## Search over biaxial strain in the (001) plane for a chosen density of SrTiZnNi2 (Amm2)

This section looks for the biaxial strain in the (001) plane that gives SrTiZnNi2 (Amm2) a density of 6.02 g/cm³, within 0.01 g/cm³. All runs use PBEsol in Quantum ESPRESSO. Calculations are available only at -2, -1, 0, +1 and +2 %.

At 0 %, the first run gives 5.97 g/cm³. A result that is too low calls for a change of setting. The change is chosen because stretching a crystal usually lowers its density. −1 % is taken next. It yields 6.02 g/cm³. This value is close enough to the target. The search is complete.